The aim of this search is to find the share of Ge replaced by C at which the volume per atom of SiGe (zinc blende) reaches 14.9 Å³, within 0.5 Å³. Each run is a PBEsol calculation in VASP 6.6.1. Runs are available only at the following settings: 0, 25, 50, 75 and 100 %.

The search starts at 100 %, where the result is 10.4 Å³.

Because the first run was made at an extreme setting and came out too low, every remaining choice lies on one side of it. The workflow therefore moves to 50 %, and this run returns 14.9 Å³. The search is complete after two runs, because this value is within the tolerance.